We look for the share of Se replaced by Te at which Pb2SeS (single layer) has a band gap of 2.01 eV, within 0.03 eV, using HSE06@PBE in GPAW. We took the structures as relaxed with r2SCAN and did not relax them again. Runs are possible only at the following settings: 0, 25, 50, 75 and 100 %.

Starting at 50 %, we get 1.73 eV. Too low so far, and with one point the direction is unknown. The run at 25 % gives 1.89 eV.

A straight line through the two latest results hits the target at about 6 %. The closest setting is 0 %, with a result of 2.01 eV. The result lies within the tolerance, and the search is done after three runs.